To find the biaxial strain in the (001) plane that brings the density of La2NiSnO6 (P2_1/c) to 6.863 g/cm³ (tolerance 0.005 g/cm³), we ran a series of PBE calculations in the unnamed code. Within this study, runs can be made at 0, +0.5, +1 and +1.5 % and at no other setting.

A first calculation at +1 % results in 6.827 g/cm³.
At this stage the result was too low. It is known that stretching a crystal usually lowers its density, so 0 % was chosen next, giving 6.896 g/cm³.
Linear estimation from the last two results places the target near +0.48 %, so we ran +0.5 %, which yields 6.862 g/cm³.
This lies within the tolerance, and the search for 6.863 g/cm³ ended after three runs.